# Finding the share of O replaced by Se at which Cu2O (Pn-3m) reaches a target band gap

Target: a band gap of 0.729 eV for Cu2O (Pn-3m), within 0.030 eV. Setting to vary: share of O replaced by Se. Each value is calculated with PBEsol in the unnamed code. Runs are possible only at 0, 25, 50 and 75 %.

Starting at 75 % gives 1.183 eV. The first run used the setting at one end of the range, and its value came out too high. Only settings on one side remain, so 25 % is next. It gives 0.719 eV. This is within the tolerance. The search ends after two runs.